The search concerned GaAgHg2Se4 (I-42m): at which share of Se replaced by S would its lattice parameter c be 11.477 Å, within 0.030 Å? It was carried out with PET-OMat-S in UPET. No settings other than 0, 25, 50, 75 and 100 % could be used for the runs.

A first run was made at 0 %. It gave 11.928 Å.

The first run used the extreme setting at one end of the available range, and its value was already too high. Only settings on one side of it could therefore bring the value down, and the next run used 25 %, which gave 11.770 Å.

By a linear estimate through the last two points, the target lay at about 71 %. At 75 %, the nearest setting that could be used, the result was 11.471 Å.

The result was therefore close enough to the target of 11.477 Å, and no further runs were made.